Search over share of Pt replaced by Ni for a target volume per atom of TiPtGe (half-Heusler)

At which share of Pt replaced by Ni does TiPtGe (half-Heusler) reach a volume per atom of 17.283 Å³, within 0.100 Å³? This is determined by calculations with r2SCAN in the unnamed code. The data set contains runs at 0, 25, 50, 75 and 100 % and at no other settings.

Run 1: 25 %, result 16.868 Å³.

The value is below the target, and the direction of change is not yet known. A second run at 0 % gives 17.529 Å³. The target 17.283 Å³ is bracketed but not met. The results for 0 % and 25 %, two neighbouring settings, both miss the tolerance. 0 % is the closer of the two, with 17.529 Å³. A linear fit through both results meets 17.283 Å³ at about 9 %.